This section determines the biaxial strain in the (0001) plane that brings the in-plane stress of Ta2Nb3C5 (R-3m) to -6.6 GPa, to within 0.6 GPa, using PBE as implemented in CP2K 2026.2. Calculations are available only at the settings -1, -0.5, +0.5 and +1 %.

The initial run is made at +1 % and gives 5.9 GPa. It is established that more stretching needs more tensile stress. Since the value so far is too high, the search moved to +0.5 %, where the calculation gave 3.0 GPa. A straight line through the last two runs reaches the target at about -1.16 %. The nearest available setting is -1 %, which gives -6.3 GPa. This meets the target of -6.6 GPa within the tolerance, and the search concludes after three runs.